The task is set for Hf3SnO8 (Pmm2). At which strain along [100] under uniaxial stress does its density come to 9.725 g/cm³, within 0.005 g/cm³? Calculations with PET-OMAD-S in UPET 0.3.1 are used to answer this. The runs are limited to -2, -1, 0, +1 and +2 %.

The starting point is 0 %. There, 9.779 g/cm³ is found. The present value is too high. The side to search is set by a known relation: stretching a crystal usually lowers its density. Accordingly +1 % is used. It yields 9.754 g/cm³. A straight line through the last two runs reaches the target at about +2.2 %. The nearest available setting is +2 %. It gives 9.727 g/cm³. The tolerance is met, so no further runs are needed.